The target is a lattice parameter c of 6.573 Å for Mg2ZnCdO4 (Pm), with a tolerance of 0.050 Å. The share of O replaced by S is varied, and each setting is calculated with PBEsol in GPAW 26.7.0. Only the values 0, 25, 50, 75 and 100 % can be sampled in the calculations.

We start at 50 %. The result is 6.207 Å. Too low so far. To find the direction, a second run is made at 100 %, giving 6.904 Å. The last two runs, joined by a straight line, point to about 76 %. At 75 %, the nearest available setting, the result is 6.563 Å. The result is within the tolerance, so the search stops. In total we made three runs.

The runs are collected in the table that follows, in the order they were carried out.

```
share replaced (%)  c (Å)
50                  6.207
100                 6.904
75                  6.563
```